### Screening crystals that contain hafnium for their effective hole mass

This section describes a search among 12 crystals that contain hafnium for an effective hole mass of 0.92 mₑ, allowing 0.05 mₑ. Candidates are calculated one at a time with PBEsol in SIESTA. Before these calculations, the structures were relaxed with a different method, PBE. Earlier calculations provide the band gap of every candidate. These values are collected in the following table.

| candidate | band gap (eV) |
|---|---|
| Hf3Si3N8 (R3) | 2.6 |
| Zr3HfSe8 (I-42m) | 0.5 |
| Hf2Si3C5 (P3m1) | 1.0 |
| RbLaZrHfO6 (Amm2) | 3.1 |
| NaLaHf2O6 (Amm2) | 3.6 |
| HfPb4O6 (R-3c) | 1.5 |
| Sr2HfTiO6 (Pmm2) | 2.5 |
| Hf3SnO8 (I-42m) | 3.5 |
| Ca4HfO6 (R-3c) | 3.6 |
| HfPt2SnS8 (C2/m) | 0.5 |
| SrCaHf2O6 (I-42m) | 4.1 |
| HfTiS4 (Pc) | 0.5 |

Among crystals that contain hafnium, a larger band gap mostly goes with a larger effective hole mass, as earlier results show. This tells us which candidates to try first. The search opens with Ca4HfO6, which gives 1.80 mₑ. Too high. Following the rule of thumb, we move to a smaller band gap and calculate Hf2Si3C5 (1.0 eV), which gives 0.95 mₑ. This value lies within the tolerance of the target, so this crystal is the one we were looking for.